The question addressed here is which of 14 crystals of four elements has an effective hole mass of 2.9 mₑ, within 0.1 mₑ. The effective hole mass is calculated with mBJ in VASP 6.6.1 for one candidate at a time. Structural relaxation had been performed earlier with PBE, and the resulting crystal structures were used as they were. Earlier calculations have already provided the minimum direct gap for every candidate, and these values are collected below.

| candidate | structure | minimum direct gap (eV) |
|---|---|---|
| ZrHfSi2O8 | I-4m2 | 5.9 |
| ZrTiSn2O6 | Pmm2 | 2.6 |
| AlGa4InN6 | P3m1 | 2.0 |
| ZnHgTeSe | R3m | 0.5 |
| HfCd2PbO6 | I4/m | 2.5 |
| AlGa2As2P | Imm2 | 2.0 |
| SrCuBiO3 | Cmcm | 1.6 |
| PbBiSbO6 | P312 | 2.1 |
| LuAl2BiO6 | R3 | 4.0 |
| TaAlSn2O6 | P4/mmm | 1.9 |
| Y2ScAlO6 | P4/mmm | 3.5 |
| Al2InBN4 | Pm | 2.9 |
| KLiNb2O6 | R3 | 3.4 |
| LuTa2AlO8 | P2 | 5.1 |

Earlier results for crystals of four elements show that those with a larger minimum direct gap mostly have a larger effective hole mass, and this trend guides the choice of candidates.

The first crystal calculated is ZnHgTeSe, which gives 0.2 mₑ.

Because the value is below the target, LuAl2BiO6 is tried next, since its minimum direct gap of 4.0 eV is larger. It returns 1.7 mₑ.

Since this is too low, a crystal with a larger minimum direct gap is taken next: ZrHfSi2O8, with a minimum direct gap of 5.9 eV, which gives 2.9 mₑ.

This crystal thus meets the target of 2.9 mₑ, which concludes the search.